Using GPAW with HSE06@PBE, we search for the number of layers giving SnSeS (P3m1) a band gap of 1.58 eV, within 0.03 eV. All crystal structures used here come from an earlier relaxation with PBE+D3(BJ). Runs can only be done at 1, 2, 3 and 4 layers.

We start at 3 layers and obtain 1.27 eV. Too low so far. To find the right direction, a second run at 2 layers is made, giving 1.46 eV. The direction was right, so we push on to 1 layer, which gives 1.60 eV. Since this falls within the tolerance, no further run is needed.